**Setting the transverse strain of Tl2CdSnTe4 (I-42m) through the strain along [110] under uniaxial stress**

For Tl2CdSnTe4 (I-42m), the aim is to find the strain along [110] under uniaxial stress at which the transverse strain becomes 0.395 %, within 0.040 %. This was done with MACE-MPA-0, using MACE 0.3.16. Keep in mind that we can run it at -1.5, -0.75, +0.75 and +1.5 %, and at no other setting.

The first setting tried was +0.75 %, and it gave -0.179 %. Up to now the value is too low. It is known that a crystal that is stretched in one direction usually shrinks across it. Following that, the search moves on to -1.5 %, where the result is 0.371 %. This result is close enough to 0.395 %, so no further runs are needed. The search took two runs in total.